The task is to find, among 10 crystals of space group Cmmm that contain fluorine, one with a minimum direct gap of 6.1 eV to within 0.2 eV. I run r2SCAN in VASP for one candidate after another. For the structures, I used the result of a relaxation with PBEsol done before these runs.

The mean atomic mass of all candidates is known beforehand. It is given in the following table.

| candidate | mean atomic mass (u) |
|---|---|
| Mg3CdF8 | 28 |
| K2YTe2F | 74 |
| AuAsF4 | 58 |
| MgZnF4 | 28 |
| CaZnF4 | 30 |
| AgAsF4 | 43 |
| CaCdF4 | 38 |
| Sc2BiF9 | 39 |
| AgSbF4 | 51 |
| CaHgF4 | 53 |

For crystals of space group Cmmm that contain fluorine, earlier results link a higher mean atomic mass to a lower value of minimum direct gap in most cases. I pick candidates with this in mind. For CaZnF4, the first candidate, the minimum direct gap comes out as 5.7 eV. The result is below the target. Next is Mg3CdF8, with a lower mean atomic mass of 28 u, which gives 6.1 eV. This is the crystal I was looking for, so the search ends here.